A search of crystals that contain selenium for a target Fermi velocity

Here we search 8 crystals that contain selenium for one with a Fermi velocity of 4.423 ×10⁵ m/s, accepting a deviation of 0.100 ×10⁵ m/s. The calculations, made one candidate at a time, use PW91 in GPAW. The geometry of each crystal was fixed in advance by a relaxation with PBEsol.

For every candidate the mean atomic mass is already known, as listed in the following table.

```json
[
  {"candidate": "CrFeTeSe", "structure": "P3m1", "mean atomic mass (u)": 79},
  {"candidate": "In2Se", "structure": "I4/mmm", "mean atomic mass (u)": 103},
  {"candidate": "CrCoTeSe", "structure": "P3m1", "mean atomic mass (u)": 79},
  {"candidate": "Cd2TeSe", "structure": "R-3m", "mean atomic mass (u)": 108},
  {"candidate": "CuBiSe2", "structure": "R3m", "mean atomic mass (u)": 108},
  {"candidate": "CrCuTeSe", "structure": "P3m1", "mean atomic mass (u)": 81},
  {"candidate": "HgPbTeSe", "structure": "R3m", "mean atomic mass (u)": 154},
  {"candidate": "NiSe", "structure": "NiAs type", "mean atomic mass (u)": 69}
]
```

For crystals that contain selenium, earlier results suggest a simple rule: where the mean atomic mass is higher, the Fermi velocity is mostly higher as well. We let this rule guide the search. To begin with, we calculate HgPbTeSe and find a Fermi velocity of 5.698 ×10⁵ m/s. This is too high, so we next choose a crystal with a lower mean atomic mass: Cd2TeSe, whose mean atomic mass is 108 u. It gives 4.607 ×10⁵ m/s. Assuming a straight line through the two most recent points, the target should correspond to a mean atomic mass of about 100 u. We therefore calculate In2Se, whose mean atomic mass of 103 u is closest, and obtain 5.650 ×10⁵ m/s. The value for In2Se lies further from the target than before, so the mean atomic mass cannot be the only consideration. We nevertheless continue with the search. Since the value is too high, the next candidate should have a lower mean atomic mass. We take NiSe (69 u) and find 4.478 ×10⁵ m/s. This crystal meets the target within the tolerance, which concludes the search.